Choosing one of the crystals that contain manganese by its mean nearest-neighbour distance

In this part I wanted to find out which of 12 crystals that contain manganese has a mean nearest-neighbour distance of 2.446 Å, within 0.020 Å. I calculated the mean nearest-neighbour distance for one candidate at a time with PBEsol in the unnamed code. Before calculating anything, I listed the known mean atomic mass of every candidate.

```
candidate	mean atomic mass (u)
Mn3Fe (Cu3Au type)	55
MnAlRu2 (Heusler)	71
MnCoNi6 (R-3m)	58
MnPdGe (P-62m)	78
MnCo2MoP2 (Pmn2_1)	55
Mn2B (I4/mcm)	40
MnFeNiPt5 (Immm)	143
Mn2ZnPd (P4/mmm)	70
MnCd2S3 (I-4m2)	63
TiMnCo4Pb2 (P4/nmm)	94
MnCoPt6 (P4mm)	161
MnCrB2 (I-4m2)	32
```

My choice was guided by a trend in earlier results for crystals that contain manganese: those with a higher mean atomic mass mostly also have a larger mean nearest-neighbour distance.

My first calculation was for TiMnCo4Pb2, with a result of 2.611 Å.

Since the result was above the target, I moved to a lower mean atomic mass and tried MnCd2S3 (63 u), which gave 2.434 Å.

So this is the crystal I was searching for, and I stopped at this point.